Finding the biaxial strain in the (010) plane that gives AlFe3Mo3Ge (Pm) a chosen mean nearest-neighbour distance

The question was at which biaxial strain in the (010) plane the mean nearest-neighbour distance of AlFe3Mo3Ge (Pm) reached 2.601 Å, within 0.001 Å. We answered it with PBE calculations in GPAW. We could run the calculations at 0, +0.8, +1.6 and +2.4 % and at no other settings.

The search began at 0 %, which gave 2.594 Å.

So far the result was too low. It is known that stretching a crystal usually moves its atoms apart. That pointed to +1.6 % as the next setting. The run gave 2.606 Å.

From the last two runs, a straight line gave about +0.93 %. We took +0.8 %, the closest available. It gave 2.601 Å.

The target was 2.601 Å, and this result fell within the tolerance. The search ended.